**Pressure required for a target minimum direct gap in Mg2ZnCdO4 (R-3m)**

The aim is to find the pressure at which Mg2ZnCdO4 (R-3m) has a minimum direct gap of 2.072 eV, to within 0.020 eV. Calculations were performed with revTPSS using VASP 6.6.1. Before the present calculations, each structure was relaxed with r2SCAN. Calculations are available only at the following settings: 0, 5, 10 and 15 GPa.

The run at 0 GPa, the first of the series, gives 1.820 eV. A value that is too low at the outermost setting leaves only one direction open. This was the outcome of the first run, and the search continued with 5 GPa, which gave 1.945 eV.

From the last two points, a linear estimate puts the target at roughly 10.1 GPa. The nearest setting is 10 GPa, where the result is 2.059 eV. The target is reached at 10 GPa, where the result is 2.059 eV, after three runs.